### Picking a crystal with a set band gap from crystals that contain magnesium

Which of these 11 crystals that contain magnesium has a band gap of 3.10 eV, give or take 0.20 eV? One candidate at a time, HSE06 calculations in VASP answer that. For the structures themselves, a prior relaxation with r2SCAN was used. Already known for every crystal is the mean atomic mass, given in the table below.

```
candidate      structure  mean atomic mass (u)
MgSiO3              Cmcm                  20.1
Mg2Si       antifluorite                  25.6
Mg2AlAgTe4         I-42m                  86.7
Mg2AgSb          Heusler                  69.6
MgHg3O4             Cmmm                  86.3
MgBi2O6             Cmmm                  59.8
Mg4HfTiO8         P222_1                  32.3
Mg4BeSe5             I-4                  50.1
Mg2SeS             F-43m                  39.9
MgSiP2              P3m1                  28.6
MgHg2O3            P-3m1                  78.9
```

Earlier results for crystals that contain magnesium show that those with a higher mean atomic mass mostly have a smaller band gap, which helps guide the choice.

1. A first run on Mg2AgSb yields 0.00 eV.
2. Since the result is below the target, I picked Mg4HfTiO8, with a lower mean atomic mass of 32.3 u, and got 5.35 eV.
3. From a linear estimate, the target should be near a mean atomic mass of 48.0 u. Among the remaining crystals, Mg4BeSe5 (50.1 u) is closest and gives 3.75 eV.
4. Based on a straight line through the previous two results, a mean atomic mass of about 57.3 u should do it. That makes MgBi2O6 (59.8 u) the best choice left, and it gives 0.28 eV.

After four runs, I have to report no hit. The guiding rule, together with what the runs gave, puts the mean atomic mass of the wanted crystal between 50.1 u and 59.8 u, with 3.10 eV as the aim. No candidate left untried falls there. Nearest was Mg4BeSe5, with 3.75 eV.